The aim here is to find the biaxial strain in the (001) plane at which WMo (CsCl type) has a mean nearest-neighbour distance of 2.752 Å, within 0.002 Å. The calculations use r2SCAN in VASP. The available runs cover -1, 0, +1 and +2 %, and nothing in between or beyond.

Starting at 0 %, we get 2.739 Å. So far the result is too low. We know that stretching a crystal usually moves its atoms apart, so the search moves to +2 %. That run gives 2.764 Å. Going by a straight line through the last two runs, the target should be at about +1.0 %. Running at the nearest setting, +1 %, gives 2.751 Å. This is close enough to the target of 2.752 Å, and the search ends after three runs.